We search 15 crystals of the Cu3Au type for a crystal with a maximum zone-centre phonon frequency without LO shift of 336.6 cm⁻¹, accepting deviations up to 9.0 cm⁻¹. Each candidate is calculated separately with AM05 in SIESTA 5.4.2.

The following table lists the mean nearest-neighbour distance of each candidate, as known from earlier calculations.

\begin{tabular}{lr}
\hline
candidate & mean nearest-neighbour distance (Å) \\
\hline
Cu3Au & 2.625 \\
BaPb3 & 3.591 \\
LaBi3 & 3.524 \\
Fe3Pt & 2.592 \\
LaIn3 & 3.338 \\
Ni3Ge & 2.494 \\
YSn3 & 3.290 \\
CaPb3 & 3.471 \\
LaPb3 & 3.479 \\
ZnAl3 & 2.791 \\
ZnPt3 & 2.734 \\
Zr3Ag & 3.078 \\
NaCd3 & 3.141 \\
Cu3Ag & 2.618 \\
Ni3Si & 2.448 \\
\hline
\end{tabular}

The choice of candidate follows a trend seen in earlier results for crystals of the Cu3Au type: where the mean nearest-neighbour distance is larger, the maximum zone-centre phonon frequency without LO shift is mostly lower. The search starts with LaIn3, whose maximum zone-centre phonon frequency without LO shift is calculated to be 141.0 cm⁻¹. The result is below the target, so we continue with Ni3Si, a candidate with a smaller mean nearest-neighbour distance (2.448 Å), and obtain 328.5 cm⁻¹. This lies within the tolerance around the target of 336.6 cm⁻¹, so this crystal is the one sought, found after two runs.